Using LDA in CP2K, runs at several settings of the biaxial strain in the (110) plane are made until the volume per atom of AlBP2 (P-4m2) lies within 0.020 Å³ of 15.221 Å³. Calculations are available only at -2.25, -1.5, -0.75 and 0 %.

The search begins at 0 %, with a result of 15.360 Å³.

So far the value is too high. The next setting, -1.5 %, is chosen on the side indicated by the fact that stretching a crystal usually gives it more volume, and it gives 15.092 Å³.

A straight line through the last two runs reaches the target at about -0.78 %. The nearest available setting is -0.75 %, which gives 15.227 Å³.

The result lies within the tolerance, so the search stops here.